For Bi3SbTe6 (single layer), we look for the biaxial strain in its plane that brings the band gap to 0.48 eV, allowing a tolerance of 0.01 eV. Each run is a calculation with LDA in GPAW. The structures used here were not relaxed with the same method. They had been relaxed earlier with r2SCAN. It is worth stating the constraint explicitly: the only settings available for runs are 0, +0.8, +1.6 and +3.2 %.

The first calculation is done at 0 %. It gives 0.73 eV. With the first run at one end of the range and its value too high, there is only one direction left to search. +1.6 % comes next and yields 0.60 eV. The straight line through the two most recent results crosses the target close to +3.08 %. So we run at +3.2 %, the nearest setting, and get 0.48 eV. This is within the tolerance, and the search is complete after three runs.